Finding the share of Cd replaced by Hg that gives CdTe (zinc blende) the density we want

Suppose we want the density of CdTe (zinc blende) to be 5.275 g/cm³, give or take 0.090 g/cm³. What share of Cd replaced by Hg is needed? Calculations with RPBE, using the unnamed plane-wave code, will tell us. Runs are possible at 0, 25, 50, 75 and 100 %, and at no other settings in between or beyond these.

The first run, at 100 %, gives 7.067 g/cm³. Our first run sat at one end of the range of settings, and the value it gave was too high. The only way forward is towards the other end, so we try 75 % next and obtain 6.617 g/cm³.

If we draw a straight line through the last two results, it meets the target at roughly 0 %. We therefore run at 0 %, the closest available setting, and get 5.258 g/cm³. That is close enough to the target of 5.275 g/cm³, and we can stop.